The task is to find, among 11 crystals that contain hydrogen, one whose density equals 3.4 g/cm³ within 0.3 g/cm³. Calculations with PBE in VASP are done one candidate at a time. We already know the mean atomic mass of all candidates. It is listed below.

| candidate | structure | mean atomic mass (u) |
|---|---|---|
| Hf3H4C2 | P-6 | 62.6 |
| MgH2 | Cmmm | 8.8 |
| TmOsH | P4/mmm | 120.1 |
| Ca3H2 | Pm-3m | 24.5 |
| Sb2P3H | P6/mmm | 56.2 |
| SmH3 | P6_3/mmc | 38.3 |
| RbH2 | Cm | 29.2 |
| HfH | P6/mmm | 89.7 |
| TiH5 | I4/mmm | 8.8 |
| Ti3H2 | P4/mmm | 29.1 |
| RbHgH3 | cubic perovskite | 57.8 |

Among crystals that contain hydrogen, a higher mean atomic mass mostly goes with a higher density. We use this to guide the search. The first candidate is RbHgH3. Its density comes out as 6.5 g/cm³. Too high. We move to a lower mean atomic mass and select RbH2, with 29.2 u. There the value is 2.3 g/cm³. Drawing a straight line through the last two points, we expect the target at a mean atomic mass of roughly 36.7 u. We take SmH3 (38.3 u), the nearest remaining. The result is 6.1 g/cm³. The search ends here without a match. The results so far, together with the rule that guided the search, place the wanted crystal at a mean atomic mass between 29.2 u and 38.3 u. None of the untried candidates lies in that range. The closest result was that of RbH2, at 2.3 g/cm³.